# Screening crystals of space group R-3m that contain palladium by elastic constant C11

The target is an elastic constant C11 of 277 GPa with a tolerance of 7 GPa, among 9 crystals of space group R-3m that contain palladium. Calculations use MACE-MPA-0 in MACE 0.3.16, one candidate at a time.

Each candidate's formation energy is already available from earlier calculations, as shown here.

<table>
<tr><th>candidate</th><th>formation energy (eV/atom)</th></tr>
<tr><td>Ni4Pd</td><td>0.07</td></tr>
<tr><td>In2Au3Pd3</td><td>-0.28</td></tr>
<tr><td>Fe5Pd3Pt2</td><td>-0.01</td></tr>
<tr><td>CsPd2O3</td><td>-0.89</td></tr>
<tr><td>NaPd2O3</td><td>-0.89</td></tr>
<tr><td>Fe3Pd2</td><td>0.05</td></tr>
<tr><td>AgAuPdSn</td><td>-0.19</td></tr>
<tr><td>ZnCd2Ag4Pd</td><td>-0.09</td></tr>
<tr><td>Fe4Pd</td><td>0.06</td></tr>
</table>

Earlier results for crystals of space group R-3m that contain palladium show that those with a higher formation energy mostly have a higher elastic constant C11. This guides the choice.

1. The first calculation, for Fe5Pd3Pt2, gives an elastic constant C11 of 228 GPa.
2. The last result is below the target, so Ni4Pd follows, whose formation energy of 0.07 eV/atom is higher. It yields 342 GPa.
3. A straight line through the two latest results reaches the target at a formation energy near 0.02 eV/atom. Fe3Pd2 has the closest formation energy of the remaining crystals, 0.05 eV/atom, and yields 243 GPa.
4. The value is too low. Moving to a higher formation energy, we take Fe4Pd, whose formation energy is 0.06 eV/atom, and obtain 274 GPa.

This is the crystal the search was looking for. It took four runs.